## Finding the strain along [1-100] under uniaxial stress that gives ScInN2 (R-3m) the volume per atom we want

We run the unnamed code with PBE on ScInN2 (R-3m) and change the strain along [1-100] under uniaxial stress until the volume per atom lands on 12.55 Å³, within 0.02 Å³. The settings we can actually compute are 0, +1.5, +3 and +4.5 %, and that is the full list.

Running first at +3 %, we get 12.45 Å³.

Right now we are too low. Here the physics helps: stretching a crystal usually gives it more volume. That points us to +4.5 %, which gives 12.56 Å³.

We are within the tolerance now, so we can stop. In total it takes two runs.